In this part I wanted to find out at which biaxial strain in the (001) plane the strain normal to the plane of CaVAsO6 (Cm) reaches -0.4 %, within 0.1 %. To answer this I ran calculations with PBEsol in Quantum ESPRESSO 7.5. I could only run the calculations at -1, -0.5, +0.5 and +1 %.

I began with a run at -0.5 %, which gave 0.4 %. Because a crystal that is stretched in a plane usually gets thinner across it, and my value was too high, I tried +0.5 % next and obtained -0.4 %. Because this result is within the tolerance of the target, I did not need any further runs.